Here we search for the share of Te replaced by S that brings the volume per atom of ZnTe (wurtzite) to 19.55 Å³ within 0.50 Å³, using r2SCAN in VASP. Only 0, 16.7, 66.7, 83.3 and 100 % can be chosen as settings for a run.

The starting run at 66.7 % comes out at 22.24 Å³.

We are above the target and need a second point to find the direction. At 16.7 % the result is 26.87 Å³.

A straight line through the last two runs reaches the target at about 96 %. The nearest setting available is 100 %, and it gives 19.56 Å³.

So the answer is 100 %, giving 19.56 Å³. It took three runs to get there.